Crystals of three elements screened by minimum direct gap

One candidate at a time, r2SCAN calculations in VASP 6.6.1 give the minimum direct gap of 8 crystals of three elements until one reaches 3.408 eV, within 0.060 eV.

Below, the volume per atom of each candidate, taken from earlier calculations.

| candidate | structure | volume per atom (Å³) |
|---|---|---|
| LaCO | C2/m | 17.244 |
| Mg2TeS | R3m | 27.759 |
| SrHfS3 | P4mm | 24.596 |
| Tl3SbBr6 | Fm-3m | 39.713 |
| Pb3TeSe2 | Immm | 31.299 |
| Al8AsP7 | Cm | 20.764 |
| HfPtSi | half-Heusler | 18.568 |
| NbRhPb | half-Heusler | 20.377 |

Among crystals of three elements, those with a larger volume per atom mostly have a smaller minimum direct gap, according to earlier results. The choice follows that.

1. To begin, Tl3SbBr6 was calculated. It gives 1.095 eV.
2. Too low. A crystal with a smaller volume per atom comes next: HfPtSi, at 18.568 Å³. It gives 2.494 eV.
3. The last result is below the target, so the search moves to a smaller volume per atom. LaCO, with 17.244 Å³, gives 3.392 eV.

Done in three runs: this crystal is the one that was looked for.